### Finding the pressure that gives Sr2HfSnO6 (P4/mmm) a target density

Calculations with PET-MAD-S 1.6 in UPET 0.3.1 are used to find the pressure at which Sr2HfSnO6 (P4/mmm) has a density of 7.135 g/cm³, within 0.010 g/cm³. The set of permitted settings is limited to 0, 2, 4 and 6 GPa.

At 0 GPa, the first run yields 6.899 g/cm³. 2 GPa is chosen next because the value is too low and pressure raises the density. The calculation returns 6.982 g/cm³. The last two runs define a straight line that meets the target at about 5.7 GPa. The nearest possible setting, 6 GPa, yields 7.139 g/cm³. The result matches the target 7.135 g/cm³ within the tolerance, so no further runs are needed.